### Selection from crystals of space group I-4 by band gap

The aim is to find, among 11 crystals of space group I-4, one with a band gap of 1.37 eV, within 0.10 eV. Candidates are calculated one by one with PBEsol in VASP. From earlier calculations, the volume per atom values are as follows.

```
candidate,volume per atom (Å³)
Cu2HgGeTe4,28.111
AlInCu2S4,19.373
CuAgHgGeS4,20.898
CaMgW2Se8,26.083
CdCuAgSnSe4,25.603
BaZrHfPbO6,14.163
AlInCu2Se4,22.689
LuHf2TaO8,11.170
SrZrHfPbO6,13.695
LiCuHgPbTe4,31.555
CaZrHfPbO6,13.289
```

In earlier results for crystals of space group I-4, the band gap is mostly smaller when the volume per atom is larger. This is used to choose the next candidate.

For CdCuAgSnSe4, the first candidate, the band gap comes out as 0.00 eV. The result falls short of the target. Next is a crystal with a smaller volume per atom, AlInCu2S4 (19.373 Å³), which gives 0.80 eV. A straight line through the last two results puts the target at a volume per atom of about 14.934 Å³. Of the remaining candidates, BaZrHfPbO6 comes nearest, with 14.163 Å³. It gives 3.30 eV. The search ended without a match. The wanted crystal should have a volume per atom between 14.163 Å³ and 19.373 Å³. None of the untried candidates lies in this interval. Closest: AlInCu2S4, with 0.80 eV.